We want to find the thickness of a film with (110) faces at which MgCdSe2 (I-42d) has an electron affinity of 4.050 eV, within 0.030 eV. The runs are done with PBEsol, using GPAW. We should keep in mind that runs can only be made at the following settings: 4.2, 8.5, 12.7 and 17 Å.

Starting at 12.7 Å, we find 4.174 eV.

The result lies above the target, and one run alone does not tell us the direction. At 8.5 Å we get 4.035 eV. This is within the tolerance, and the search is complete after two runs.